# Search over thickness of a film with (10-10) faces for a target ionisation energy in InSb (wurtzite)

At which thickness of a film with (10-10) faces does the ionisation energy of InSb (wurtzite) come to 4.83 eV, to within 0.02 eV? Calculations with PBE in Quantum ESPRESSO 7.5 are used to answer this. Calculations are available only at the following settings: 4, 8.1, 12.1 and 16.2 Å.

Starting at 16.2 Å, the value obtained is 4.51 eV.
At the extreme setting used first, the value was too low. This leaves only the settings on one side to be tried. The run at 8.1 Å gives 4.60 eV.
The direction of the last step was correct, but its size was too small. Continuing in the same direction, the run at 4 Å gives 4.82 eV.
The deviation from the target is within the tolerance, and the search stops here.